The aim is to find, among 13 crystals of two elements, one with a density of 7.155 g/cm³ (tolerance 0.300 g/cm³). Each candidate is calculated in turn with PBEsol in GPAW 26.7.0.

For guidance, the known mean atomic mass of every candidate is listed below.

| candidate | mean atomic mass (u) |
|---|---|
| TaRu (R-3m) | 141 |
| TaIn3 (P4/mmm) | 131 |
| ZnPt (CsCl type) | 130 |
| VPt (CsCl type) | 123 |
| Ga3Pb5 (Pmmm) | 156 |
| FeB (Pnma) | 33 |
| CoSb (NiAs type) | 90 |
| MnMo (CsCl type) | 75 |
| Sn2N (I4_1/amd) | 84 |
| Ge7C (C2/m) | 65 |
| LiPd3 (Cu3Au type) | 82 |
| PtS (NiAs type) | 114 |
| Nb2Se3 (P2_1/m) | 85 |

For crystals of two elements, previous results show a trend: higher mean atomic mass, mostly higher density. The choice of candidates follows it.

First candidate: Sn2N, with a density of 7.764 g/cm³. Above target, so the next candidate has a lower mean atomic mass: MnMo at 75 u. It gives 9.689 g/cm³. The result for MnMo moved away from the target, against the rule of thumb, so mean atomic mass is not the only factor. Since the value is too high, a lower mean atomic mass is needed. FeB, with 33 u, gives 7.088 g/cm³. This crystal meets the target within the tolerance. Total: three runs.